For 11 crystals that contain zinc, the question is which one reaches a volume per atom of 15.666 Å³ within 0.800 Å³. One candidate after another is calculated with PBEsol+D3, using SIESTA. Known values of the mean atomic mass for all candidates appear in the table below.

```
candidate   structure  mean atomic mass (u)
Zn3Te2Se         P3m1                    88
ZnCd4HgTe6         Pm                   123
ZnGa2O4        spinel                    38
ZnCdO2           P3m1                    52
Zn4S3O          P-43m                    47
MgZnO2       I4_1/amd                    30
ZnTe           P6_3mc                    96
MgZn7O8           R3m                    38
Mg5ZnSe6         Cmmm                    55
MgZn2CdO4          Pm                    41
ZnO         rock salt                    41
```

For crystals that contain zinc, earlier results indicate that the volume per atom is mostly larger where the mean atomic mass is higher. This trend guides the choice.

The first candidate is MgZnO2, with a calculated volume per atom of 9.414 Å³. A higher mean atomic mass is needed after this low result, and ZnCdO2, at 52 u, is calculated next, giving 13.813 Å³. A linear estimate puts the target at a mean atomic mass of about 61 u. Of the remaining crystals, Mg5ZnSe6 is nearest, at 55 u, and it yields 19.776 Å³. The search ended without a match. Based on the results gathered and the rule that guided the search, the wanted crystal was expected to have a mean atomic mass between 52 u and 55 u, yet none of the untried candidates fell within that range. The closest result was that of ZnCdO2, at 13.813 Å³.